Our question is simple to state: what share of Ba replaced by Pb brings the formation energy of BaZnO2 (P3_121) to −2.039 eV/atom, to within 0.040 eV/atom? Calculations with PBE in Quantum ESPRESSO 7.5 will tell us. Runs are available at 0, 33.3, 66.7 and 100 % and at no other settings.

To begin, we try 100 %. The result is −1.123 eV/atom. The value from the first run, made at the end of the range, is too high. The remaining settings all lie on one side, so 66.7 % comes next. It yields −1.428 eV/atom.

That was a step the right way but too small. Going on to 0 % gives −2.017 eV/atom. We are now close enough to the target of −2.039 eV/atom, and the search is complete after three runs.

For reference, here are all the runs from this section, in the order they were carried out.

| share replaced (%) | formation energy (eV/atom) |
|---|---|
| 100 | −1.123 |
| 66.7 | −1.428 |
| 0 | −2.017 |